Tuning the volume per atom of Al2In4As3P3 (Pmm2) by biaxial strain in the (001) plane

For Al2In4As3P3 (Pmm2), the question is which biaxial strain in the (001) plane gives a volume per atom of 24.48 Å³ within 0.05 Å³. Each run is a PBEsol calculation in GPAW 26.7.0. The answer is limited to the computed settings, which are -3, -2, -1 and 0 %.

The search begins at -1 % with a result of 24.61 Å³. The last result is too high. As stretching a crystal usually gives it more volume, the next candidate is -3 %, whose run gives 24.13 Å³. By linear estimate from the last two runs, the target lies near -1.5 %. The run at -2 %, the closest setting available, gives 24.38 Å³. Neither -2 % nor -1 %, two neighbouring settings, gives a result within the tolerance, although the target of 24.48 Å³ lies between them. Setting -2 % is closer, with 24.38 Å³. The target would be reached at about -1.6 % on a straight line between the two.